We now seek, among 13 crystals with the half-Heusler structure that contain silicon, a crystal with a minimum optical phonon frequency of 212 cm⁻¹, allowing 5 cm⁻¹. The minimum optical phonon frequency is obtained with PET-OMAD-S in UPET 0.3.1 for one candidate after another. The following table lists the known mean atomic mass of every candidate.

| candidate | mean atomic mass (u) |
|---|---|
| VCoSi | 46 |
| NbNiSi | 60 |
| TiNiSi | 45 |
| LiGaSi | 35 |
| PtIrSi | 138 |
| HfNiSi | 88 |
| LiAlSi | 21 |
| TiPtSi | 90 |
| HfPdSi | 104 |
| ZrPdSi | 75 |
| PdPtSi | 110 |
| NbRuSi | 74 |
| LiInSi | 50 |

Within crystals with the half-Heusler structure that contain silicon, earlier results show a higher mean atomic mass mostly paired with a lower minimum optical phonon frequency, and this is what guides the choice here.

We begin with LiAlSi and obtain 344 cm⁻¹.

This is too high, so the next candidate should have a higher mean atomic mass: PdPtSi, with a mean atomic mass of 110 u. It gives 184 cm⁻¹.

Joining the last two results by a straight line, we expect the target at a mean atomic mass of about 94 u. Among those left, TiPtSi (90 u) is nearest and gives 254 cm⁻¹.

A straight line through the last two points meets the target at a mean atomic mass of about 102 u. The nearest candidate left, HfPdSi with 104 u, gives 197 cm⁻¹.

The search therefore finishes without finding the crystal it was meant to find. From the values obtained and the rule behind the choice of candidates, one expects that crystal to have a mean atomic mass in the range from 90 u to 104 u. The candidates still untried all lie outside this range. The closest value seen so far is 197 cm⁻¹, obtained for HfPdSi.